## CaZnCdO3 (P3m1): reaching a target mean nearest-neighbour distance by varying the biaxial strain in the (0001) plane

For CaZnCdO3 (P3m1), the biaxial strain in the (0001) plane is changed until the mean nearest-neighbour distance comes to 2.0928 Å, within 0.0020 Å. Method: SevenNet-l3i5. Program: SevenNet. Runs are available only at -4.5, -3, -1.5 and 0 %.

Starting at 0 % gives 2.1143 Å. The value is too high, and stretching a crystal usually moves its atoms apart. So -3 % comes next. It gives 2.0974 Å. A linear estimate from the last two runs puts the target at about -3.8 %. The next run is at -4.5 %, the nearest setting. Result: 2.0888 Å. No setting meets the target. The target of 2.0928 Å lies between the results for -4.5 % and -3 %, but neither is within the tolerance. The closest is -4.5 %, with 2.0888 Å. A straight line between the two results reaches 2.0928 Å at about -3.8 %.